Adjusting the biaxial strain in the (0001) plane to obtain a chosen mean nearest-neighbour distance for Ta5MoN6 (P-6m2)

The question addressed by these vdW-DF-C09 calculations in SIESTA is at which biaxial strain in the (0001) plane the mean nearest-neighbour distance of Ta5MoN6 (P-6m2) equals 2.1994 Å, within a tolerance of 0.0020 Å. Runs can be performed at -1.2, 0, +1.2 and +2.4 %, and at no settings in between.

The search begins at 0 %, with a result of 2.2096 Å. At this point the result is too high. It is known that stretching a crystal usually moves its atoms apart. This points the search toward -1.2 %, where the value is 2.1998 Å. This meets the target of 2.1994 Å within the tolerance, so the search stops after two runs.